At which biaxial strain in the (10-10) plane does Ti (hcp) have a minimum optical phonon frequency of 153.50 cm⁻¹? We accept a deviation of 0.50 cm⁻¹. The calculations use GFN1-xTB in tblite 0.8.0. Only the settings -2.4, -1.2, 0, +1.2 and +2.4 % can be used for the runs.

At 0 %, the first run gives 152.21 cm⁻¹. The result is below the target. To find the direction, we run at +1.2 %. This gives 148.48 cm⁻¹.

The step made things worse. We switch to -1.2 %, on the other side. This gives 154.56 cm⁻¹. The search ends without a match. The results for -1.2 % and 0 % enclose 153.50 cm⁻¹, but both miss the tolerance. We report -1.2 %, which gives 154.56 cm⁻¹. A straight line between the two points gives roughly -0.7 %.

For reference, the table below lists the runs in the order in which they were carried out.

| strain (%) | min. optical phonon at Γ (cm⁻¹) |
|---|---|
| 0 | 152.21 |
| 1.2 | 148.48 |
| -1.2 | 154.56 |